I used HSE06@PBE in GPAW 26.7.0 to find which of 11 films with (100) faces reaches an ionisation energy of 6.05 eV. The tolerance was 0.10 eV, and each run covered one candidate. The geometries come from an earlier relaxation with PBE. That is not the method behind the values here. Earlier calculations give the band gap of each candidate. Here they are:

\begin{tabular}{lrrr}
\hline
candidate & crystal structure & film & band gap (eV) \\
\hline
GeO2(100) & rutile & 4.5 Å & 4.139 \\
BaSrF4(100) & Pmn2\_1 & 6.0 Å & 7.849 \\
Al3AsP2(100) & I-4m2 & 7.9 Å & 2.014 \\
Al2GaP3(100) & I-4m2 & 5.8 Å & 1.151 \\
YInN2(100) & P4/nmm & 6.9 Å & 1.109 \\
Ga2SeS2(100) & Imm2 & 3.7 Å & 3.456 \\
Sr3Cd3Ge3Te8Se4(100) & – & 13 Å, Se at the surface & 1.258 \\
HfO2(100) & P4\_2/nmc & 10.8 Å & 5.516 \\
Al4N3F3(100) & C2 & 4.1 Å & 1.599 \\
SrBr2(100) & Pnma & 17.3 Å & 5.528 \\
Si2CN4(100) & Aea2 & 8.3 Å & 5.025 \\
\hline
\end{tabular}

Among films with (100) faces, a larger band gap mostly goes with a higher ionisation energy. That is what earlier results show. It guided my choice here.

I started with Ga2SeS2(100), which gives 6.76 eV. The result is above the target. I moved to a crystal with a smaller band gap, Al3AsP2(100) with 2.014 eV. It comes out at 6.02 eV. With 6.02 eV, Al3AsP2(100) is within the tolerance. The search ended after two runs.